**Search among crystals of three elements for a prescribed Debye temperature**

Target: a Debye temperature of 213 K within 20 K, among 11 crystals of three elements. Each candidate was calculated individually with PBEsol using VASP 6.6.1.

For each candidate, the volume per atom is available from earlier calculations and is given in the following table.

```
candidate	structure	volume per atom (Å³)
NaScF4	R-3m	12.109
Ca6GeO8	Fm-3m	13.742
NbWMo2	Cmmm	15.898
SrBrF	P4/nmm	21.271
Sc3GaN4	P-43m	13.518
GdNiSb	half-Heusler	20.936
Sn4PbS5	I4/mmm	24.047
Na2AgN	P4/mmm	23.225
MgHgTe2	P6_3mc	33.989
TiSi3O8	Cmmm	8.483
YZrN2	R-3m	12.851
```

Earlier results for crystals of three elements show that those with a larger volume per atom mostly have a lower Debye temperature. This trend guided the choice of candidates.

1. The search starts with Sc3GaN4, which gives 475 K.
2. Since the value exceeds the target, GdNiSb was taken next because of its larger volume per atom of 20.936 Å³. The result is 305 K.
3. From a straight line through the previous two results, the target corresponds to a volume per atom of about 24.950 Å³. Sn4PbS5, at 24.047 Å³, is nearest among those left. Its result is 269 K.
4. This is above the target, so a crystal with a larger volume per atom was chosen next: MgHgTe2, whose volume per atom is 33.989 Å³. It gives 150 K.

The search ended without a match. From the results obtained and the selection rule, the target crystal is expected to have a volume per atom between 24.047 Å³ and 33.989 Å³, but none of the untried candidates falls in this interval. The closest value was obtained for Sn4PbS5, at 269 K.